Among 14 crystals that contain ruthenium, a crystal with a density of states near the Fermi level of 0.72 states/eV per atom is sought, with a tolerance of 0.03 states/eV per atom. Each candidate is calculated in turn, using PBE in VASP. Structural relaxation preceded these calculations and was done with PBEsol. The candidates and their known mean atomic masses are listed below.

<table>
<tr><th>candidate</th><th>structure</th><th>mean atomic mass (u)</th></tr>
<tr><td>Ru2B3</td><td>P6_3/mmc</td><td>47</td></tr>
<tr><td>SrCdRuO4</td><td>I4mm</td><td>52</td></tr>
<tr><td>Ru4N3</td><td>I4/mmm</td><td>64</td></tr>
<tr><td>CuRu3</td><td>Cu3Au type</td><td>92</td></tr>
<tr><td>BaSrRu2O6</td><td>Fm-3m</td><td>52</td></tr>
<tr><td>IrRu</td><td>P4/mmm</td><td>147</td></tr>
<tr><td>RuWP2</td><td>Pmn2_1</td><td>87</td></tr>
<tr><td>FeRu2Sn</td><td>Heusler</td><td>94</td></tr>
<tr><td>CoRuSi4</td><td>R-3m</td><td>45</td></tr>
<tr><td>Ru3Mo3P2</td><td>Pm</td><td>82</td></tr>
<tr><td>Ru4Mo3</td><td>R-3m</td><td>99</td></tr>
<tr><td>Al2Ru</td><td>CdI2 type</td><td>52</td></tr>
<tr><td>YRu3Sn2</td><td>P6/mmm</td><td>105</td></tr>
<tr><td>TiRuPb2O6</td><td>P4/mmm</td><td>66</td></tr>
</table>

For crystals that contain ruthenium, earlier results link mean atomic mass and density of states near the Fermi level. Those with a higher mean atomic mass mostly have a higher density of states near the Fermi level. This relation guides the choice. Beginning with YRu3Sn2, the calculated density of states near the Fermi level is 0.98 states/eV per atom. Since the result lies above the target, a crystal with a lower mean atomic mass is taken next: Ru3Mo3P2, at 82 u, which gives 0.73 states/eV per atom. This value is within the tolerance. The search thus ends after two runs with this crystal.